This section determines the pressure for which MgZn2O3 (Imm2) attains a lattice parameter b of 9.678 Å, to within 0.020 Å, using r2SCAN calculations in VASP. It should be kept in mind that the runs are restricted to the settings 0, 5, 10, 15 and 20 GPa.

The initial run is made at 15 GPa and gives 9.404 Å.

So far the value is too low. Since pressure usually shortens the lattice parameters, the next setting should lie on the side that corrects this, and 5 GPa was chosen. It gave 9.567 Å.

A straight line through the last two results reaches the target at about -1.8 GPa. The nearest available setting is 0 GPa, which gives 9.670 Å.

The value now agrees with the target of 9.678 Å within the tolerance, and the search is complete after three runs.